# Candidates for a target density of states near the Fermi level among crystals that contain tellurium

The task is to find which of 11 crystals that contain tellurium has a density of states near the Fermi level of 0.48 states/eV per atom, within 0.02 states/eV per atom. Single-candidate runs with TPSS in VASP 6.6.1 are used. The calculations used structures previously relaxed with PBE. Candidates and their known mean atomic mass:

| candidate | structure | mean atomic mass (u) |
|---|---|---|
| ZrTe | Pnma | 109.4 |
| Zr2InTe3 | P-3m1 | 113.3 |
| Au6TeC | P-6m2 | 165.2 |
| MgSnTeS | P4/mmm | 75.7 |
| ZnPbTe2 | R-3m | 131.9 |
| MgZn2Cd2Te5 | C2/m | 101.8 |
| Cu2AuAsTe4 | P-42m | 113.7 |
| Cd2Sn2TeSe3 | Pmmm | 103.3 |
| BiTe | rock salt | 168.3 |
| GaAuTe2 | P3m1 | 130.5 |
| Ag6TeC | P-6m2 | 98.4 |

For crystals that contain tellurium, earlier results indicate that the density of states near the Fermi level is mostly higher when the mean atomic mass is higher. This is used to select candidates.

1. The search begins with ZrTe, for which the calculated density of states near the Fermi level is 0.40 states/eV per atom.
2. The result is too low. Cu2AuAsTe4, with a higher mean atomic mass of 113.7 u, follows and gives 0.56 states/eV per atom.
3. This is too high, so a crystal with a lower mean atomic mass is next: Zr2InTe3, with a mean atomic mass of 113.3 u. It gives 0.47 states/eV per atom.

This is within the tolerance of the target, so this crystal is the one sought.